This part of the report searches 9 crystals that contain niobium for one with a shear modulus of 140.44 GPa, within 5.00 GPa, and the shear modulus of each candidate is calculated in turn with PET-OMAD-S in UPET.

The mean nearest-neighbour distance of each candidate is already known from earlier calculations and is listed in the table below.

```
candidate,mean nearest-neighbour distance (Å)
ScNbVMo (Pm),2.6381
Ta2Nb2C3N (Cmm2),2.2333
TiTaNb2Al8 (Cm),2.7014
Ti4Ta2NbMoC8 (Pm),2.1667
Nb3WMo3 (R3m),2.6799
Nb4C4N (Cm),2.1413
Ta2NbSi3C6 (P3m1),1.9579
Nb3V (Fm-3m),2.7749
TaNb5C2N4 (C2/m),2.1721
```

Earlier results for crystals that contain niobium show that those with a larger mean nearest-neighbour distance mostly have a lower shear modulus, and this trend was used to guide the choice of candidates. Starting with TiTaNb2Al8, the shear modulus comes out as 69.61 GPa. As this is too low, a crystal with a smaller mean nearest-neighbour distance was needed, so Ta2Nb2C3N (mean nearest-neighbour distance of 2.2333 Å) came next and gave 137.95 GPa. Since this result lies within the tolerance, this crystal is the one being looked for, and the search was complete after two runs.